Here is the search for a quasiparticle mass enhancement of 1.103, within 0.020, among 9 crystals of space group P-3m1 that contain nickel. Each candidate was calculated in turn with PBEsol+DMFT in w2dynamics. All structures had been relaxed beforehand with r2SCAN. DMFT describes the paramagnet at 600 K. For each candidate, the maximum instantaneous d-shell moment is known from previous calculations:

| candidate | max. instantaneous moment of a d shell (μB) |
|---|---|
| Ga2Ni9Ge | 1.01 |
| TiAl3Ni2 | 1.65 |
| GaNi9Ge2 | 1.01 |
| NiAuSn2 | 0.95 |
| Al3CoNi2 | 1.33 |
| Al3NiRh2 | 1.10 |
| Al3NiCu2 | 0.92 |
| Al3Ni2 | 0.94 |
| In3Ni2 | 0.95 |

Earlier results for crystals of space group P-3m1 that contain nickel show that those with a larger maximum instantaneous d-shell moment mostly have a larger quasiparticle mass enhancement as well, so I used that to guide the choice.

Starting with Ga2Ni9Ge, I got a quasiparticle mass enhancement of 1.669. That is too high, so the next candidate needed a smaller maximum instantaneous d-shell moment: Al3NiCu2, with 0.92 μB. It gave 1.037. A straight line through the last two results puts the target at a maximum instantaneous d-shell moment of about 0.93 μB. Of the candidates left, Al3Ni2 comes nearest (0.94 μB), and it gave 1.101. This one fits, and the search ended after three runs.